# Adjusting biaxial strain in the (001) plane to reach a chosen mean nearest-neighbour distance in NaAu2 (cubic Laves)

Question: at which biaxial strain in the (001) plane does the mean nearest-neighbour distance of NaAu2 (cubic Laves) reach 2.906 Å, within 0.002 Å? Calculations with PBEsol in SIESTA are used to find out. Calculations are limited to -1.5, -1, -0.5 and 0 %.

Run 1, at 0 %, yields 2.934 Å. Stretching a crystal usually moves its atoms apart. With the value too high, that points to -0.5 % as the next setting. Result: 2.920 Å.

On a linear estimate the target lies at about -1.00 %. The closest setting that can be run is -1 %: 2.907 Å. This meets the target of 2.906 Å. Search ends.